Biaxial strain in the (0001) plane needed for a target density in Ta2C (CdI2 type)

The biaxial strain in the (0001) plane giving Ta2C (CdI2 type) a density of 15.71 g/cm³ (within 0.02 g/cm³) is sought. Each run uses LDA in SIESTA. Runs are available only at -1.5, -1, -0.5 and 0 %.

The first calculation, at 0 %, gives 15.50 g/cm³. Value so far is too low. Since stretching a crystal usually lowers its density, the next setting is -0.5 %, which gives 15.61 g/cm³. Estimate by straight line: -0.95 %. Next run at -1 %: 15.72 g/cm³. This is within the tolerance around the target of 15.71 g/cm³, so the search ends here after three runs.